The goal is a mean nearest-neighbour distance of 2.432 Å for NbReMo2S8 (P3m1), within 0.002 Å. The setting varied is the biaxial strain in the (0001) plane. Calculations use rev-vdW-DF2 in VASP 6.6.1. Calculations are restricted to the settings -3, -1.5, 0, +1.5 and +3 %.

At 0 %, the first run gives 2.423 Å. The value so far is too low. Since stretching a crystal usually moves its atoms apart, the next setting is taken from the side this points to. That setting is +1.5 %. It gives 2.432 Å. This meets the tolerance. The workflow ends the search.